The aim is a mean nearest-neighbour distance of 2.1228 Å for ZrO2 (P2_1/c), within 0.0020 Å, by changing the biaxial strain in the (001) plane. Each setting was calculated with SevenNet-l3i5, using SevenNet. Since the calculations can only be done at 0, +0.75, +1.5 and +2.25 %, the question really comes down to which of these settings gets closest.

A first run at 0 % gives 2.1119 Å. The current result is too low, and stretching a crystal usually moves its atoms apart. Putting those two together, the next setting to try was +0.75 %. It gave 2.1237 Å.

This one is on target. With +0.75 %, the value comes out at 2.1237 Å, after two runs in total. Exactly 2.1228 Å would lie at about +0.693 %, judging by interpolation between the runs.